## Working out the biaxial strain in the (001) plane needed for a given maximum zone-centre phonon frequency without LO shift in Zn2SeS (P-4m2)

What we set out to find was the biaxial strain in the (001) plane that brought the maximum zone-centre phonon frequency without LO shift of Zn2SeS (P-4m2) to 270.73 cm⁻¹ within 0.80 cm⁻¹, using PBEsol calculations in VASP 6.6.1. Only the settings 0, +1.5, +3 and +4.5 % are admissible for the calculations.

We opened with a run at 0 %. It returned 286.16 cm⁻¹. That first run, at the outermost setting, gave a value that was too high. Nothing lay past it, so we went the other way to +3 %, and the result was 276.07 cm⁻¹.

From the last two runs, a linear estimate gave about +4.6 %. We could not run exactly there, so we took +4.5 % and got 271.05 cm⁻¹. So we had hit the target within the tolerance and stopped.